The biaxial strain in the (001) plane at which the volume per atom of Hg5Te3Se2 (R3m) reaches 33.48 Å³, within 0.06 Å³, was sought by calculations at the PBEsol level with CP2K. Runs are available at 0, +1, +2 and +3 % only.

The starting point was 0 %, for which 33.13 Å³ was found.

A value that is too low has been obtained up to this point. Since stretching a crystal usually gives it more volume, the setting +1 % is selected next, and the result is 33.51 Å³.

This lies within the tolerance, and the search is ended.

Interpolation between the runs places the exact target of 33.48 Å³ at about +0.92 %.